### Determining the share of Te replaced by Se needed for a given lattice parameter a of Te (P3_221)

Here the aim is to adjust the share of Te replaced by Se until the lattice parameter a of Te (P3_221) comes within 0.030 Å of 7.518 Å. Each run is a calculation with LDA in CP2K 2026.2. The available settings are limited to 0, 16.7, 66.7, 83.3 and 100 %, and the answer must be sought among these.

A first calculation is made at 100 %. The result is 6.845 Å. With the first run at an end of the range and its result too low, the remaining candidates lie on one side. 66.7 % is run next and gives 7.019 Å.

The last step went in the right direction but not far enough, so we go further, to 16.7 %. This gives 7.410 Å. A straight line through the last two results reaches the target at about 3 %. The nearest available setting is 0 %, which gives 7.509 Å. This lies within the tolerance, and we stop the search at this point.